This report tracks a search among 8 crystals of space group P3m1 that contain oxygen for a density of 11.68 g/cm³ within 0.20 g/cm³, using PBEsol in VASP 6.6.1, one candidate per run.

For guidance, the table gives the mean atomic mass of every candidate, already known.

```
candidate	mean atomic mass (u)
PtTeO	112.9
HfSiGe2O8	40.0
Hf2Cd3SnO9	63.8
Mg4SiSnO8	26.6
Zn2CdHg3O6	78.4
MgCd3Sn4O8	60.3
LaTiO3	47.0
MgCdCoO3	40.6
```

The choice is guided by earlier results for crystals of space group P3m1 that contain oxygen: there, a higher mean atomic mass mostly means a higher density. Starting with Hf2Cd3SnO9, we obtain a density of 7.78 g/cm³. This is too low, so next is a crystal with a higher mean atomic mass: PtTeO, with 112.9 u. It gives 11.68 g/cm³. This crystal fits the target within tolerance, so the search stops here.